**Progress report: biaxial strain in the (001) plane and the volume per atom of YScTa2O8 (P2)**

The question for YScTa2O8 (P2) is at which biaxial strain in the (001) plane its volume per atom reaches 12.18 Å³, within 0.03 Å³. I am answering it with PBEsol calculations in Quantum ESPRESSO. My runs are restricted to -1.6, -0.8, 0, +0.8 and +1.6 %.

I started at 0 %, which gives 12.04 Å³. The value so far was too low. Since stretching a crystal usually gives it more volume, I moved to +1.6 %, on the side this points to, and obtained 12.28 Å³. From a straight line through the two most recent points, the target should be near +0.93 %. Running at +0.8 %, the closest available setting, gives 12.16 Å³. This meets the target within the tolerance, so I concluded the search after three runs.

The runs described in this report are summarised below in the order they were made.

```
strain (%)	volume per atom (Å³)
0	12.04
1.6	12.28
0.8	12.16
```